## WO3 (P4/ncc): setting the minimum direct gap by changing the thickness of a film with (100) faces

For WO3 (P4/ncc), the thickness of a film with (100) faces is changed until the minimum direct gap is 1.087 eV, within 0.070 eV. All runs are done with PBEsol in VASP 6.6.1. Only the values 5.3, 7.9, 10.5 and 13.2 Å can be sampled in the calculations.

We start at 5.3 Å. The result is 2.582 eV.
Run one used the outermost setting, and the value came out too high. The remaining settings are all on one side. The search moved to 7.9 Å. This run gave 1.665 eV.
The direction was right, but the step was too small. A run further on, at 13.2 Å, gives 1.090 eV.
The value is within the tolerance. No further runs are needed. The search took three runs.